Selection of crystals that contain lanthanum by density

Which of 8 crystals that contain lanthanum has a density of 7.90 g/cm³, within a tolerance of 0.20 g/cm³? To answer this, the density is computed for each candidate in turn with AM05 in VASP 6.6.1. Each candidate's mean atomic mass has been determined previously and is shown below.

| candidate | structure | mean atomic mass (u) |
|---|---|---|
| LaRh3C | Pm-3m | 92 |
| LaRu2P2 | I4/mmm | 81 |
| LaRhGe3 | I4mm | 92 |
| LaRu2 | cubic Laves | 114 |
| LaS | rock salt | 85 |
| La2SbO2 | I4/mmm | 86 |
| LaSbTe | P4/nmm | 129 |
| LaRuSi3 | I4mm | 65 |

In crystals that contain lanthanum, a higher mean atomic mass has usually been associated with a higher density. This observation, limited to crystals that contain lanthanum, guides the order in which candidates are examined.

For LaRh3C, the first candidate, the density is found to be 10.39 g/cm³.

Because this value is above the target, the next calculation concerns LaRuSi3, whose mean atomic mass is lower, at 65 u. It returns 6.12 g/cm³.

A linear estimate based on the last two calculations gives a mean atomic mass of approximately 76 u. The search continues with LaRu2P2, whose mean atomic mass of 81 u is the nearest available, and obtains 7.88 g/cm³.

The value lies within the tolerance of the target, and the crystal sought has been identified after three runs.